Which of the crystals that contain palladium has the required volume per atom

We seek, among 9 crystals that contain palladium, a crystal whose volume per atom is 14.095 Å³ to within 0.300 Å³. Each candidate is calculated in turn using MACE-MPA-0 in MACE. The candidates and their known mean atomic masses:

| candidate | structure | mean atomic mass (u) |
|---|---|---|
| Pd2Ru3Si3Ge2 | Cmmm | 75 |
| Sc4PdPt3Sb4 | P-43m | 113 |
| LiAl2Pd | Heusler | 42 |
| Au2PdPt | P2/m | 174 |
| NiPd2RuSi4 | Pm | 61 |
| Ni3Pd3Sn2 | Pmm2 | 92 |
| ScTaPd2Sn2 | R3m | 113 |
| LaAl3Pd2 | P6/mmm | 72 |
| RbKPd3Te4 | Fdd2 | 106 |

In earlier results for crystals that contain palladium, crystals with a higher mean atomic mass mostly have a larger volume per atom. This rule, which applies to crystals that contain palladium, directs the search.

Start with ScTaPd2Sn2. The result is 20.794 Å³.

The result exceeds the target. We therefore choose LaAl3Pd2, whose mean atomic mass is lower (72 u), and obtain 19.035 Å³.

The value exceeds the target, so the choice moves to a lower mean atomic mass. LiAl2Pd (42 u) gives 14.164 Å³.

This crystal is the one sought, and the search ends.